At which biaxial strain in the (100) plane does the volume per atom of SrCrO2 (P4/mmm) hit 13.5 Å³, within 0.1 Å³? We find out by running PBEsol calculations in VASP. The settings available for runs are -1, 0, +1 and +2 %, and only those.

First up is 0 %, giving 13.0 Å³. So far the result is too low. We know that stretching a crystal usually gives it more volume, so that points to +2 % as the next setting. It gives 13.5 Å³. Close enough to the target of 13.5 Å³, so we are done after two runs.